# A set minimum direct gap sought among crystals that contain tin

Task: find which of 12 crystals that contain tin had a minimum direct gap of 0.52 eV, within 0.10 eV. The minimum direct gap was calculated with PBE in GPAW with local orbitals, one candidate at a time.

Known beforehand, the mean atomic mass of each candidate is listed below.

\begin{tabular}{lrr}
\hline
candidate & structure & mean atomic mass (u) \\
\hline
Si2SnC3 & P3m1 & 35.2 \\
Si5Sn & P3m1 & 43.2 \\
GeSn3TeS7 & R3m & 65.1 \\
HfCd4SnO8 & P2/m & 62.5 \\
GeSnO4 & I4\_1md & 42.6 \\
HfSn3F10 & Pmmm & 51.8 \\
SnSiO4 & C2 & 35.1 \\
TiSnPb2O6 & Amm2 & 67.7 \\
WSnO5 & Pm & 54.6 \\
ZnSnO3 & Ibam & 46.4 \\
Mg4SiSnO8 & F-43m & 26.6 \\
MgHg3Sn2Se8 & C2 & 106.8 \\
\hline
\end{tabular}

Previous results for crystals that contain tin had shown that the minimum direct gap was mostly smaller where the mean atomic mass was higher. This was used to pick candidates.

The search began with TiSnPb2O6. Result: 1.97 eV.

Too high, so a crystal with a higher mean atomic mass was taken next: MgHg3Sn2Se8 (mean atomic mass 106.8 u). It gave 0.43 eV.

The value fell within the tolerance, so the search ended with this crystal.